The aim is to find the biaxial strain in the (0001) plane at which the in-plane stress of BaAlSiH (P3m1) reaches 0.67 GPa, within 0.10 GPa. Calculations with PET-MAD-S 1.6 in UPET answer this. Only the settings -1, -0.5, +0.5 and +1 % are accessible in the calculations.

The search begins at -0.5 %, which gives -0.64 GPa. The last result was too low. The correction follows from the fact that more stretching needs more tensile stress. The next run was made at +0.5 %. This gave 0.61 GPa. This value is within the tolerance. The search ends after two runs.